The question is at which biaxial strain in the (001) plane the volume per atom of VCoSi (half-Heusler) reaches 13.049 Å³, within 0.020 Å³. This is answered by calculations with LDA in GPAW 26.7.0. Only a fixed set of settings can be used for the runs, namely 0, +1, +2 and +3 %.

At +1 %, a value of 12.731 Å³ is obtained. The value so far is too low. Since stretching a crystal usually gives it more volume, the next run uses +2 %, which gives 12.889 Å³. The linear estimate based on the last two points is about +3.0 %. Since +3 % is the nearest setting that can be used, it was run next and yields 13.050 Å³. That lies within the tolerance, and no further runs were needed.